# Finding the biaxial strain in its plane that gives TiSe2 (single layer) the minimum optical phonon frequency we want

We want the biaxial strain in its plane at which the minimum optical phonon frequency of TiSe2 (single layer) reaches 129.5 cm⁻¹, within 0.3 cm⁻¹, and we find it with r2SCAN calculations in GPAW 26.7.0. The settings we can actually compute are -3, -1.5, 0 and +1.5 %, and that is the full list.

We begin with +1.5 %, which gives 116.1 cm⁻¹. Starting at an end of the range, we get a value that is too low. That leaves one direction to search in. -1.5 % comes next and gives 129.6 cm⁻¹.

This one lands close enough to 129.5 cm⁻¹, inside the tolerance, and the search ends. If we interpolate between the runs, we hit exactly 129.5 cm⁻¹ at about -1.48 %.